Strain along [110] under uniaxial stress as a route to a target minimum direct gap in WO3 (P4/ncc)

This search looks for the strain along [110] under uniaxial stress at which the minimum direct gap of WO3 (P4/ncc) equals 1.085 eV, to within 0.040 eV. All runs are done with PBEsol in the unnamed code. Runs can only be done at -3, -1.5, 0, +1.5 and +3 %.

At -1.5 %, the first value is 1.181 eV. That is too high. One run does not show which way to go, so a second run is made at -3 %. It gives 1.266 eV.

A straight line through the last two points crosses the target at about +0.2 %. Of the available settings, 0 % is nearest. It gives 1.066 eV. This is within the tolerance. The search is complete.

All runs are collected here in the order they were carried out.

<table>
<tr><th>strain (%)</th><th>minimum direct gap (eV)</th></tr>
<tr><td>-1.5</td><td>1.181</td></tr>
<tr><td>-3</td><td>1.266</td></tr>
<tr><td>0</td><td>1.066</td></tr>
</table>